**Search among films with (110) faces for a target electron affinity**

It is to be determined which of 9 films with (110) faces reaches an electron affinity of 1.102 eV, with a tolerance of 0.100 eV. The calculations are run one candidate at a time in GPAW, with PBE0@PBE. The crystal structures had been relaxed with PBEsol before these calculations. From earlier calculations, the following values of band gap are available for the candidates:

| candidate | crystal structure | film | band gap (eV) |
|---|---|---|---|
| CdTe(110) | zinc blende | 16.1 Å | 2.57 |
| GaIn2N3(110) | – | 11 Å, Ga at the surface | 1.46 |
| AlP(110) | zinc blende | 5.8 Å | 1.71 |
| ZrHfO4(110) | I4_1/a | 7.1 Å | 6.31 |
| Pb3TeSe2(110) | I4/mmm | 6.2 Å | 2.06 |
| MgO(110) | rock salt | 17.9 Å | 4.47 |
| GaAgSe2(110) | I-42d | 4.2 Å | 3.92 |
| GaN(110) | – | 11 Å, Ga at the surface | 3.48 |
| GaAlN2(110) | P4/mmm | 14.5 Å | 2.67 |

The candidates were chosen with the help of a trend seen in earlier results for films with (110) faces: where the band gap is larger, the electron affinity is mostly smaller.

A first calculation for MgO(110) yields 1.899 eV.

The result is above the target. ZrHfO4(110), whose band gap is larger (6.31 eV), is calculated next, and 1.079 eV is obtained.

With this, the sought crystal is found, and no further candidates were calculated.